## C (diamond): setting the band gap by changing the thickness of a hydrogen-capped film with (110) faces

The target is a band gap of 6.92 eV for C (diamond), with a tolerance of 0.04 eV. The thickness of a hydrogen-capped film with (110) faces is varied, and each setting is calculated with SCC-DFTB+LJ in DFTB+. Only the values 5, 10.1, 15.1 and 20.1 Å can be sampled in the calculations.

The search begins at 15.1 Å, which gives 7.01 eV.

The result is above the target. A single run cannot show the direction, so the next run is at 5 Å. It gives 7.95 eV.

The last step went the wrong way. The next run is at 20.1 Å, on the other side, and gives 6.92 eV.

This is within the tolerance of the target. The search ends here.

For reference, every run is listed below in the order it was made.

| thickness (Å) | band gap (eV) |
|---|---|
| 15.1 | 7.01 |
| 5 | 7.95 |
| 20.1 | 6.92 |